Objective: find the share of Se replaced by S at which the transverse speed of sound of InCuSe2 (I-42d) reaches 2.29 km/s, within 0.02 km/s. Method: r2SCAN calculations in the unnamed plane-wave code. Calculations can be carried out for 0, 25, 50, 75 and 100 % only, and at no other setting.

The first run, at 25 %, gives 2.11 km/s.

Since the result falls short of the target and a single point gives no direction, a probe at 50 % follows. It returns 2.20 km/s.

Drawing a straight line through the last two points puts the target near 75 %. The run at 75 %, the closest available setting, gives 2.29 km/s.

The target of 2.29 km/s is met within tolerance, and the search stops here.